**Finding the pressure that gives AsI3 (R-3) a chosen maximum zone-centre phonon frequency without LO shift**

At which pressure does the maximum zone-centre phonon frequency without LO shift of AsI3 (R-3) reach 204.6 cm⁻¹, to within 0.1 cm⁻¹? We answer this with r2SCAN+D3(BJ) calculations in GPAW 26.7.0. We can run the calculations at 0, 1, 2 and 4 GPa, and at no other settings.

Our first run is at 2 GPa. It yields 208.0 cm⁻¹. This is too high, and one run does not tell us which way to go. A second run at 0 GPa gives 204.6 cm⁻¹. This is within the tolerance, so the search ends here.